Among 12 films with (100) faces that contain oxygen, which one has an ionisation energy of 8.29 eV (within 0.10 eV)? We compute candidates singly with r2SCAN in the unnamed code.

For each candidate, the table gives the mean nearest-neighbour distance known from earlier calculations.

<table>
<tr><th>candidate</th><th>crystal structure</th><th>film</th><th>mean nearest-neighbour distance (Å)</th></tr>
<tr><td>LaZnPO(100)</td><td>P4/nmm</td><td>6.0 Å</td><td>2.3195</td></tr>
<tr><td>Sc2O3(100)</td><td>C2/m</td><td>11.3 Å</td><td>2.0434</td></tr>
<tr><td>LaAgSO(100)</td><td>P4/nmm</td><td>4.1 Å</td><td>2.3829</td></tr>
<tr><td>Al2In2S5O(100)</td><td>C2</td><td>4.5 Å</td><td>2.2558</td></tr>
<tr><td>KLaTiO4(100)</td><td>P4/nmm</td><td>5.7 Å</td><td>2.0901</td></tr>
<tr><td>SiGeN2O(100)</td><td>P2_1</td><td>14.3 Å</td><td>1.6798</td></tr>
<tr><td>Sr2SO3(100)</td><td>–</td><td>10 Å, S at the surface</td><td>1.9137</td></tr>
<tr><td>Sr2Ca2Bi2O(100)</td><td>Imm2</td><td>4.8 Å</td><td>2.6953</td></tr>
<tr><td>SrO2(100)</td><td>Cmcm</td><td>7.7 Å</td><td>1.8191</td></tr>
<tr><td>SiO2(100)</td><td>P4_32_12</td><td>7.5 Å</td><td>1.6135</td></tr>
<tr><td>SrCaTi2O6(100)</td><td>I-42m</td><td>8.1 Å</td><td>1.9840</td></tr>
<tr><td>SrZnO2(100)</td><td>Pnma</td><td>8.7 Å</td><td>2.0280</td></tr>
</table>

Among films with (100) faces that contain oxygen, a larger mean nearest-neighbour distance mostly goes with a lower ionisation energy, according to earlier results. This guides our choice of candidates. The first candidate is SiGeN2O(100), and its ionisation energy comes out as 6.99 eV. We need a smaller mean nearest-neighbour distance and take SiO2(100), with 1.6135 Å. It returns 8.26 eV. This meets the target 8.29 eV, so this crystal is the one we look for. The search ends after two runs.